## Searching among crystals that contain nitrogen for a prescribed electronic permittivity

Calculations with r2SCAN+D3(BJ) in the unnamed plane-wave code are performed on one candidate at a time to find which of 11 crystals that contain nitrogen has an electronic permittivity of 6.3, within 0.1.

As a starting point, the minimum direct gap of each candidate, as determined in earlier calculations, is shown below.

```
candidate     structure  minimum direct gap (eV)
Na2C2SN2O            Pm                      4.7
Mg2SiGeN4           I-4                      4.2
Ca2SiGeN4           I-4                      4.4
CuPN2             I-42d                      2.4
YScGaN3            P3m1                      2.2
ScInN2           Pmn2_1                      2.0
BN          zinc blende                      9.6
InAlN2            P-4m2                      1.6
Al3Ga2InN6         P31m                      2.7
CdCN2              R-3m                      2.8
CuBC4N4           P-43m                      3.6
```

For crystals that contain nitrogen, it is known from earlier results that the electronic permittivity is mostly lower where the minimum direct gap is larger. This relation served as a guide in the search.

For BN, the first crystal calculated, the electronic permittivity comes out as 4.4.

The value is too low, and Na2C2SN2O, having a smaller minimum direct gap of 4.7 eV, is therefore examined. It gives 2.5.

The result for Na2C2SN2O moved away from the target, contrary to the rule of thumb, so the minimum direct gap alone does not decide the outcome. The search is nevertheless continued. To raise the result, a crystal with a smaller minimum direct gap is selected: ScInN2 (2.0 eV). Its calculation yields 6.3.

The target of 6.3 is reached within the tolerance, and the search was completed after three runs with this crystal.